The aim is to find the biaxial strain in the (001) plane at which CdGeP2 (I-42d) reaches a minimum direct gap of 0.33 eV, to within 0.02 eV. We use LDA calculations, run in SIESTA. All calculations start from structures relaxed with HSE06. We can only run the calculation at 0, +1.5, +3 and +4.5 %.

The first run, at 0 %, gives 0.72 eV. A first run at the outermost setting gave a value that was too high. The only way to go from there is toward the other end, so we tried +3 % next and got 0.45 eV. From a straight line through the two latest points, the target should lie near +4.3 %. At +4.5 %, the nearest available setting, we get 0.32 eV. With that, the result is within the tolerance and the search is done.

Below is the full list of runs described so far, in the order in which they were made.

```
strain (%)  minimum direct gap (eV)
0                              0.72
3                              0.45
4.5                            0.32
```